Which biaxial strain in the (11-20) plane gives RbYS2 (R-3m) a strain normal to the plane of -1.0 %, within 0.1 %? We address this with PET-OMAD-S calculations in UPET. Calculations are available only at -2, -1, +1 and +2 %.

We begin with -2 %, which gives 1.3 %. The current result is too high. It is known that a crystal that is stretched in a plane usually gets thinner across it. This points to +1 %, which yields -0.5 %. A linear estimate places the target near +1.8 %. The closest available setting is +2 %. The run gives -1.0 %. With this result inside the tolerance, the search stops.